Among 13 crystals of four elements, we searched for one with an effective electron mass of 0.21 mₑ, within 0.02 mₑ, calculating one candidate at a time with GPAW at the r2SCAN level. Earlier calculations provide the band gap for every candidate, as summarized below.

| candidate | structure | band gap (eV) |
|---|---|---|
| Cs2NaBiI6 | Fm-3m | 2.5 |
| Zr2SiGeO8 | Imm2 | 3.0 |
| GaInCdS4 | P222 | 2.0 |
| Mg2HfGeO6 | R3 | 5.1 |
| SiGe2SnO8 | C2/c | 2.7 |
| K2NaRhF6 | Fm-3m | 2.5 |
| Al2GaSb2As | P3m1 | 0.7 |
| La2LuTaO7 | Cmmm | 3.5 |
| HfTiSn2S8 | C2/m | 0.5 |
| NaAgBrCl | R3m | 2.9 |
| Li2CdSnS4 | I-42m | 2.4 |
| Zn2Al3InO8 | R-3m | 3.5 |
| Zn3CdSeS3 | Amm2 | 1.6 |

The choice among the candidates is guided by earlier results for crystals of four elements, in which a larger band gap mostly came with a larger effective electron mass.

The first candidate is Li2CdSnS4, with a calculated effective electron mass of 0.27 mₑ. Being too high, this led us to a candidate with a smaller band gap, namely GaInCdS4 (2.0 eV), for which the calculation gives 0.22 mₑ. This matches the target of 0.21 mₑ within the tolerance, so this crystal is the one in question.